### Searching among crystals that contain phosphorus for a given minimum optical phonon frequency

Using PBEsol in GPAW 26.7.0, we calculate the minimum optical phonon frequency of one candidate after another from 15 crystals that contain phosphorus until one comes within 5.00 cm⁻¹ of 172.62 cm⁻¹. Earlier calculations give the volume per atom for every candidate, as set out in the following table.

| candidate | structure | volume per atom (Å³) |
|---|---|---|
| BaLiP | P-62m | 25.135 |
| Na6BiP | P-6m2 | 26.842 |
| CdSnBiP | R3m | 30.479 |
| B2PN | P3m1 | 8.694 |
| Al3PN2 | I-4m2 | 13.241 |
| Cs4HgP2 | R-3m | 43.184 |
| Al4Sb2AsP | I-42m | 25.192 |
| ZnCuP | half-Heusler | 14.636 |
| In4As3P | Amm2 | 27.355 |
| CaZn2P2 | P-3m1 | 18.532 |
| Al2InSbP2 | I-4m2 | 24.749 |
| Ba2PBr | R-3m | 36.209 |
| AlIn4As2P3 | Cm | 25.249 |
| CdSnP2 | R3m | 25.196 |
| HfMoPC | P3m1 | 13.468 |

Within crystals that contain phosphorus, earlier calculations suggest that a larger volume per atom usually comes with a lower minimum optical phonon frequency. That tendency guides which candidate is tried next. We start with CdSnBiP. Its minimum optical phonon frequency is 36.29 cm⁻¹. As the result lies below the target, the next choice is Al3PN2, with a smaller volume per atom of 13.241 Å³. It gives 171.65 cm⁻¹. Since this agrees with 172.62 cm⁻¹, the crystal sought has been found, after two runs.